## Crystals that contain strontium: screening by band gap

The aim is to identify, among 15 crystals that contain strontium, a crystal with a band gap within 0.09 eV of 1.68 eV. The band gap is obtained with PBE in CP2K 2026.2 for a single candidate at a time. Listed below is the formation energy of each candidate, as found in earlier calculations.

| candidate | structure | formation energy (eV/atom) |
|---|---|---|
| Sr2ZrPbO6 | I4/m | -2.4813 |
| SrGa2 | P6/mmm | -0.5031 |
| Sr2Au3Sb3O8 | R32 | -0.9933 |
| SrInP | P-6m2 | -0.4814 |
| Ba7SrZn4S12 | Pm | -1.7174 |
| Sr2TiSnO6 | P4/mbm | -2.6100 |
| BaSrMg4As4 | P-3m1 | -0.9365 |
| Sr2SnPbO6 | C2/m | -1.8833 |
| Ba2Sr2Si5Sn3 | Cm | -0.3453 |
| SrCuP | P6_3/mmc | -0.8319 |
| SrZrCu4Si4 | P4mm | -0.3274 |
| Sr2HfSi2O8 | P4bm | -3.0613 |
| Sr3CdPtO6 | R-3c | -1.9683 |
| Na2Sr6BiSbO12 | R-3 | -2.1639 |
| SrCaSn2O6 | I-42m | -2.0563 |

Earlier results for crystals that contain strontium show that those with a higher formation energy mostly have a smaller band gap. This guides the choice of candidates. The first calculation concerns Sr2Au3Sb3O8, and the result is 0.00 eV. As the result falls short of the target, the next candidate should have a lower formation energy. Na2Sr6BiSbO12, with -2.1639 eV/atom, gives 1.81 eV. The last two results, joined by a straight line, suggest a formation energy of about -2.0798 eV/atom. Among the candidates not yet calculated, SrCaSn2O6 (-2.0563 eV/atom) is closest. It gives 1.65 eV. The target is reached by SrCaSn2O6, with 1.65 eV. A total of three runs was needed.